The biaxial strain in the (0001) plane at which the basal-plane product of resistivity and mean free path of LuAuGe (P6_3mc) reaches 54.4 ×10⁻¹⁶ Ω m², within 0.7 ×10⁻¹⁶ Ω m², is sought. It is determined by calculations with PBEsol in the unnamed plane-wave code. The available settings are restricted to 0, +1.5, +3 and +4.5 %.

The first run, at 0 %, gives 68.9 ×10⁻¹⁶ Ω m².

The first run was made at an extreme of the available settings, and the value obtained was too high. Only the settings on one side therefore remain, and +1.5 % is taken next. It gives 63.9 ×10⁻¹⁶ Ω m².

A straight line through the last two runs reaches the target at about +4.3 %. The nearest available setting, +4.5 %, gives 54.0 ×10⁻¹⁶ Ω m².

The target of 54.4 ×10⁻¹⁶ Ω m² is thus reached within the tolerance, and the search ends here.